**Crystals that contain rhodium screened by entropy at 298 K**

One candidate at a time, PET-OMAD-S calculations in UPET 0.3.1 give the entropy at 298 K of 11 crystals that contain rhodium until one reaches 37.33 J/(K·mol of atoms), within 0.60 J/(K·mol of atoms).

Known in advance, the mean atomic mass of each candidate is listed below:

| candidate | mean atomic mass (u) |
|---|---|
| Al3Rh2Ru (P-3m1) | 65 |
| Au3Rh (Cu3Au type) | 173 |
| Ag3Rh (Cu3Au type) | 107 |
| ZnRh (CsCl type) | 84 |
| YRh3C (Pm-3m) | 82 |
| Al4Ni3Rh (Im-3m) | 48 |
| NbRh (P4/mmm) | 98 |
| Cu3Rh (Cu3Au type) | 73 |
| RhTe2 (Pa-3) | 119 |
| Pt3Rh (Cu3Au type) | 172 |
| BeAl2Rh3 (P-3m1) | 62 |

Earlier results for crystals that contain rhodium show that a higher mean atomic mass mostly goes with a higher entropy at 298 K. This guides the choice.

Starting with BeAl2Rh3 gives 24.56 J/(K·mol of atoms).

The last result is below the target, so the search moves to a higher mean atomic mass. Pt3Rh, with 172 u, gives 37.06 J/(K·mol of atoms).

The search ends here, after two runs. This crystal is the one sought.